A crystal with a chosen substitution energy from among palladium-doped crystals

Among 8 palladium-doped crystals, we look for a substitution energy of 0.7 eV, allowing 0.1 eV. Candidates are calculated one after another with SevenNet-0 in SevenNet 0.13.0. From earlier calculations, the candidates have the following values of distance to the site's neighbours.

\begin{tabular}{lrrr}
\hline
candidate & crystal structure & defect & mean distance to neighbours (Å) \\
\hline
CoNiSi2Ge2 & R3m & Pd-doped, cell of 24 atoms & 2.532 \\
MgBe8CdCu2 & P-4m2 & Pd-doped, cell of 48 atoms & 2.648 \\
MgCu2GeTe4 & I-42m & Pd-doped, cell of 32 atoms & 2.647 \\
PtSi & Pnma & Pd-doped, cell of 32 atoms & 2.696 \\
CoSi2 & fluorite & Pd-doped, cell of 24 atoms & 2.480 \\
AlNi6Cu & P4/mmm & Pd-doped, cell of 32 atoms & 2.554 \\
Pt5Rh & P4/mmm & Pd-doped, cell of 54 atoms & 2.777 \\
MnAl2Ni3 & P4/mmm & Pd-doped, cell of 24 atoms & 2.574 \\
\hline
\end{tabular}

For palladium-doped crystals, earlier results suggest that the substitution energy is mostly lower where the distance to the site's neighbours is larger, and the search follows this trend.

We start with Pd-doped Pt5Rh, which gives 0.0 eV.

The result is below the target. Next is Pd-doped MgBe8CdCu2, with a smaller distance to the site's neighbours of 2.648 Å, giving -1.2 eV.

The result for Pd-doped MgBe8CdCu2 breaks the rule of thumb, a reminder that the distance to the site's neighbours is not the only factor. The search continues. Since the value falls short, we try Pd-doped CoSi2, whose distance to the site's neighbours is smaller at 2.480 Å. It gives 0.7 eV.

That matches the target of 0.7 eV, so this is the crystal sought.